**A scan over the thickness of a film with (100) faces to reach a wanted mean nearest-neighbour distance for WO3 (P4/ncc)**

For WO3 (P4/ncc), we look for the thickness of a film with (100) faces at which the mean nearest-neighbour distance comes to 1.753 Å within 0.002 Å. All runs use PET-MAD-S 1.6 and are done in UPET 0.3.1. Runs can be done at 5.3, 7.9, 10.5 and 13.2 Å, but not at any setting in between or beyond.

At 7.9 Å, the first result is 1.764 Å. The value is above the target, but one run alone cannot tell us which way to move. A second run at 13.2 Å gives 1.785 Å. The step made things worse, so the next run is at 5.3 Å, in the opposite direction, and gives 1.753 Å. This lies within the tolerance, and we stop here after three runs.